For Al2AsP (P-4m2), we searched for the strain along [110] under uniaxial stress that brings the band gap to 1.254 eV, allowing a deviation of 0.006 eV, using PBE as implemented in Elk 10.4.9. Runs are available at -1.5, -1, -0.5 and 0 % and at no other settings.

At 0 %, the starting point, the result is 1.271 eV.
Because the first run was already at a limit of the range and came out too high, the remaining choices all fall on one side. −1 % was next in line and produced 1.210 eV.
Following a straight line through the two most recent runs, we expect the target around −0.28 %. At −0.5 %, the nearest available setting, we obtain 1.241 eV.
No available setting meets the tolerance. The target of 1.254 eV lies between the results for the neighbouring settings −0.5 % and 0 %, but neither is close enough. The nearer of the two is −0.5 %, at 1.241 eV, and a straight line between the two results reaches the target at about −0.28 %.